The question here concerns Hf3Nb3Al2C4 (P3m1): what pressure brings its lattice parameter c to 18.9750 Å, give or take 0.0100 Å? Calculations with PBEsol, carried out in VASP, provide the answer. The calculations, however, can only be carried out at 0, 2, 4, 6 and 8 GPa, and at no other settings.

The search opens with a run at 0 GPa, and the result is 19.0465 Å. The result up to this point is too high. It is known that pressure usually shortens the lattice parameters, so the setting has to be shifted accordingly, and with 2 GPa the calculation gives 18.9741 Å. The result is close enough to the target value of 18.9750 Å to fall within the tolerance, and the search is complete after two runs.